Which of 15 crystals that contain hafnium has a shear modulus of 61.04 GPa, within a tolerance of 5.00 GPa? To answer this, the shear modulus is computed for each candidate in turn with PET-MAD-S 1.6 in UPET. Earlier calculations provide the formation energy of each candidate, as listed in the following table.

| candidate | structure | formation energy (eV/atom) |
|---|---|---|
| ZrHf5N4 | Pm | -1.5777 |
| HfNbMo2 | P2/m | -0.0012 |
| Zr3HfIn4N8 | I4mm | -0.8946 |
| Hf2SiSn | P2_1/m | -0.5438 |
| ZrHf2Nb2N5 | I4mm | -1.6352 |
| Hf2TaNbC4 | P4/mmm | -0.9243 |
| Zr3HfSi4C8 | Cm | -0.1658 |
| HfPt4Ge | P-6m2 | -0.6351 |
| HfGaN2F | P-6m2 | -1.3874 |
| ZrHfTaSi | Pm | -0.2735 |
| Hf4CdPd | C2/m | -0.2677 |
| Zr4Hf2CN5 | C2/m | -1.8547 |
| Zr3Hf3TiN7 | I4mm | -1.9274 |
| HfReTe2S2 | Imm2 | -0.8129 |
| HfNb2WN4 | P-6m2 | -1.1509 |

For crystals that contain hafnium, the shear modulus has been found in most cases to decrease as the formation energy increases, which informs the selection of the next candidate.

The search begins with Zr3HfSi4C8, for which the calculation gives 51.74 GPa. This result is too low, so a crystal with a lower formation energy is taken next: ZrHfTaSi, whose formation energy is -0.2735 eV/atom. It gives 46.53 GPa. Against the expectation from the rule of thumb, ZrHfTaSi gives a value further from the target. The formation energy is therefore not the sole factor, and the search proceeds. Since the value falls short of the target, the search turns to a crystal with a lower formation energy, namely Hf2SiSn (-0.5438 eV/atom). The result is 60.73 GPa. The target is reached with Hf2SiSn, at 60.73 GPa, after three runs in total.